The aim of this search is to find the strain along [001] under uniaxial stress at which the volume per atom of CuAu3Sn4 (P2/m) reaches 21.340 Å³, within 0.010 Å³. Each run is a PBEsol calculation in VASP 6.6.1. Only the settings -3, -1.5, 0, +1.5 and +3 % can be computed.

The search starts at 0 %, where the result is 21.495 Å³.

So far the value is too high. It is known that stretching a crystal usually gives it more volume, and this points to -3 % as the next setting. The run there returns 21.343 Å³.

The search is complete after two runs, because this value is within the tolerance.